Looking through crystals that contain scandium for a given effective electron mass

Which of these 13 crystals that contain scandium has an effective electron mass of 0.24 mₑ, within 0.06 mₑ? We find out by running PBE in CP2K on one candidate at a time. The structures we start from come out of an earlier relaxation with PBEsol, not with the method used here.

From earlier calculations we already have the band gap of each candidate, and we put them in a table.

```
candidate	band gap (eV)
LuScTa2O8 (P2)	4.1
Sc2Al3Ga3N8 (Pm)	2.9
YScTa2O8 (P1)	3.4
Sc2AlIn3N6 (Cm)	1.3
ScAl2GaN4 (Pm)	3.2
Y3ScO6 (P3m1)	3.7
ScAlIn2N4 (R3m)	1.6
SrSc2HfO6 (Imm2)	3.9
Sc4GaN5 (R-3m)	0.4
Lu4ScAl2GaO12 (R3)	3.7
Mg2Sc2AlGaO8 (Pm)	3.7
Sc3In2N5 (C2/m)	1.4
La2ScInO6 (Fm-3m)	2.4
```

Earlier results for crystals that contain scandium show that those with a larger band gap mostly have a larger effective electron mass. We use that to pick which candidate to try.

1. The first candidate is Sc3In2N5, which gives 0.49 mₑ.
2. Too high. We move to a smaller band gap and take Sc2AlIn3N6, whose band gap is 1.3 eV. It gives 0.20 mₑ.

The calculation for Sc2AlIn3N6 gives 0.20 mₑ, and that meets the target.